### Searching among point defects in crystals that contain zinc for a target maximum gap near the Fermi level

Among 12 point defects in crystals that contain zinc, we look for a maximum gap near the Fermi level of 1.44 eV, within 0.04 eV. The maximum gap near the Fermi level of each candidate is calculated in turn, with LDA in CP2K 2026.2.

Earlier calculations provide the distance to the site's neighbours for all candidates, listed here.

```
candidate   crystal structure                                                                defect  mean distance to neighbours (Å)
Mg3Zn5S8                   Pm                                            Cd-doped, cell of 32 atoms                           2.4868
ZnCdSeS                   R3m                                             I-doped, cell of 28 atoms                           2.8406
ZnPbS2                   R-3m  Bi-doped, −4.5% biaxial strain in the (0001) plane, cell of 32 atoms                           2.5896
ZnGa2O4                spinel                                            Pb-doped, cell of 28 atoms                           2.2184
Zn6Te5Se                 P31m                                                              16.7% In                           2.8599
Zn6TeSe3S2                 Pm                                            Cl-doped, cell of 24 atoms                           2.5418
MgZn5O6                    R3                                                              16.7% Cl                           2.4174
ZnSiP2                  I-42d                                                                25% Sn                           2.4475
Zn2TeSe                 P-4m2                                            Cd-doped, cell of 32 atoms                           2.6757
ZnSnP2                  I-42d                                                                10% Te                           2.7715
Zn3HgTe4                 Amm2                                                              6.25% Sb                           2.6088
CaZn3O4                   R3m                                                               6.25% F                           2.1572
```

Among point defects in crystals that contain zinc, a larger distance to the site's neighbours has mostly gone with a smaller maximum gap near the Fermi level in earlier results. This tells us where to look first.

The first candidate is ZnSiP2 with 25% Sn, and its maximum gap near the Fermi level comes out as 1.18 eV.

Since we are below the target, we move to a smaller distance to the site's neighbours. The candidate is MgZn5O6 with 16.7% Cl (2.4174 Å), and it gives 1.27 eV.

Too low. We therefore choose Pb-doped ZnGa2O4, with a smaller distance to the site's neighbours of 2.2184 Å, and obtain 1.53 eV.

After three runs, the search ends without a match. The results so far, together with the rule that guided the search, place the wanted crystal at a distance to the site's neighbours between 2.2184 Å and 2.4174 Å, but none of the untried candidates falls in that range. The closest result was that of Pb-doped ZnGa2O4, at 1.53 eV.